The minimum direct gap of GaInP2 (P3m1) should reach 0.61 eV within 0.01 eV. The shear strain between [11-20] and [1-100] is varied to find the point. Method: PBEsol, program: VASP 6.6.1. The available settings are 0, +1.5, +3 and +4.5 %. No others can be run.

Run 1, at +1.5 %: 0.56 eV. This is too low. One run does not show which way to go, so a second run is made at 0 %. It gives 0.61 eV. This is close enough. The search is complete after two runs.